## Selecting among crystals that contain scandium a crystal with a prescribed bulk modulus

Among 11 crystals that contain scandium, one is sought whose bulk modulus equals 146 GPa within 5 GPa. The candidates are calculated one after the other with MACE-MPA-0 in MACE 0.3.16. The volume per atom of each candidate is known from earlier calculations and is listed below.

| candidate | structure | volume per atom (Å³) |
|---|---|---|
| YScN2 | I4_1/amd | 13.2 |
| ScAlGa2N4 | Cmmm | 9.9 |
| YScInN3 | Imm2 | 13.1 |
| Sc2AlIn2N5 | C2/m | 11.6 |
| NaScSn2O6 | C2/m | 14.7 |
| LuScO3 | R3m | 13.3 |
| ScNiPtSi2 | I4mm | 15.2 |
| ScAl2InO6 | R32 | 10.6 |
| Y2Sc4As3Te3 | P-1 | 24.4 |
| Sc2NbO5 | Cmc2_1 | 13.4 |
| ScVAl2 | Pmmm | 16.6 |

Among crystals that contain scandium, the bulk modulus has in earlier results mostly fallen as the volume per atom rises, and the search is guided accordingly.

1. Starting with NaScSn2O6, the calculated bulk modulus is 58 GPa.
2. Since the value is too low, a candidate with a smaller volume per atom is chosen, namely ScAlGa2N4 (9.9 Å³). The calculation gives 198 GPa.
3. The last two results, joined by a straight line, point to a volume per atom of about 11.7 Å³. The nearest candidate left is Sc2AlIn2N5 (11.6 Å³), which gives 184 GPa.
4. Since the value is too high, a candidate with a larger volume per atom is chosen, namely Sc2NbO5 (13.4 Å³). The calculation gives 147 GPa.

The search is thus complete: this crystal meets the requirement within the tolerance.